## Determining the biaxial strain in the (0001) plane that yields a target mean nearest-neighbour distance in Na3Sb (P6_3/mmc)

For Na3Sb (P6_3/mmc), the biaxial strain in the (0001) plane is to be found at which the mean nearest-neighbour distance equals 3.1342 Å within 0.0020 Å. To this end, a series of calculations is performed in SIESTA with WC. Runs were possible at -1.5, -0.75, 0, +0.75 and +1.5 % only, and the discussion below is confined to these settings.

The first calculation, at 0 %, gives 3.1178 Å. At +1.5 %, the calculation gives 3.1349 Å. This setting was selected because the preceding value was too low and because stretching a crystal usually moves its atoms apart. The deviation from the target is within the tolerance. The search is accordingly complete after two runs. Interpolation between the calculated points indicates that exactly 3.1342 Å would correspond to a setting of about +1.439 %.